For AlBP2 (P-4m2), which biaxial strain in the (110) plane gives a minimum direct gap of 1.20 eV, within 0.01 eV? We answer this with calculations in GPAW 26.7.0, using TASK. All structures had first been relaxed with PBEsol, and the calculations were then done on them. Calculations can be run only at the following settings: -2.25, -1.5, -0.75 and 0 %.

The first run, at -1.5 %, gives 1.11 eV.

This is below the target. With only one result, the direction is not yet known, so a second run at -2.25 % is needed. It yields 1.01 eV.

Drawing a straight line through the last two results, we expect the target at about -0.83 %. The nearest setting we can use is -0.75 %. It gives 1.20 eV.

The value lies inside the tolerance, so the search finishes with three runs.